The aim was to find the strain along [100] under uniaxial stress at which the uniaxial stress of WMoN2 (Pmm2) reached -9.3 GPa, within 0.8 GPa. Each run was a vdW-DF-cx calculation in SIESTA 5.4.2. No runs were possible at settings other than -1.5, -0.75, +0.75 and +1.5 %.

A first run was made at -0.75 %, giving -4.3 GPa.

The value so far was too high. Since more stretching needs more tensile stress, the next run used -1.5 %, which gave -8.9 GPa. That value was close enough to -9.3 GPa, and the search stopped there, having taken two runs.